Searching crystals of space group C2/m that contain nitrogen for a wanted minimum direct gap

The question is which of 10 crystals of space group C2/m that contain nitrogen reaches a minimum direct gap of 1.86 eV within 0.06 eV. Each candidate gets its own LDA calculation in FLEUR. The geometries come from an earlier relaxation with r2SCAN. The candidates and their mean atomic masses, which are already known:

```
candidate   mean atomic mass (u)
Sc5InN6                    35.30
Y2Sc2GaN5                  40.75
YSc6InN8                   36.59
AlIn2N3                    49.77
ScIn2BN4                   42.68
ScAlIn2N4                  44.70
YScIn2N4                   52.44
Sc2AlIn3N6                 45.45
ScGaIn2N4                  50.04
Y2Sc2InN5                  45.26
```

Among crystals of space group C2/m that contain nitrogen, a higher mean atomic mass has mostly gone with a larger minimum direct gap in earlier results, so I let that guide which candidate to try.

The first candidate is AlIn2N3, and its minimum direct gap comes out as 1.03 eV.

That is too low, so I take a crystal with a higher mean atomic mass: YScIn2N4, with 52.44 u. It gives 1.88 eV.

I stopped here, since this crystal fits the target of 1.86 eV.